### Searching crystals that contain cadmium for a target formation energy

Using SCAN in VASP, we calculate the formation energy of 14 crystals that contain cadmium one at a time until we find one that reaches −0.4952 eV/atom within 0.0700 eV/atom.

The table below gives the mean nearest-neighbour distance of every candidate, taken from earlier calculations.

```
candidate	mean nearest-neighbour distance (Å)
MgCd2Se3 (P3m1)	2.61
Al2CdTe4 (spinel)	2.80
ZnCdSn2O6 (Cm)	2.02
CdGeAs2 (I-42d)	2.50
Cd3SeS2 (I-4m2)	2.56
Sc2CdS4 (I-4)	2.46
Mg2CdAg (Heusler)	2.90
Sc3CdC (Pm-3m)	2.46
CdTe (wurtzite)	2.83
Li2CdPb (P-6m2)	2.69
MgZnCd2O4 (Amm2)	2.01
KCdCClO3 (P-6m2)	1.88
Mg2CdCu (Heusler)	2.83
Li2CdSn (P-6m2)	2.64
```

Within crystals that contain cadmium, earlier results show that a higher formation energy is mostly found together with a larger mean nearest-neighbour distance, and we let this guide the choice.

1. We start with KCdCClO3, whose formation energy comes out as −1.6725 eV/atom.
2. To raise the result, a candidate with a larger mean nearest-neighbour distance is selected: Sc2CdS4 (2.46 Å), giving −1.5578 eV/atom.
3. As the last result is too low, we pick Mg2CdAg, whose mean nearest-neighbour distance of 2.90 Å is larger, and find −0.2293 eV/atom.
4. The straight line through the two most recent results reaches the target at a mean nearest-neighbour distance of about 2.81 Å. Choosing the nearest remaining crystal, Al2CdTe4 with 2.80 Å, we find −0.4375 eV/atom.

The result lies close enough to the target of −0.4952 eV/atom, and this crystal is therefore the one sought.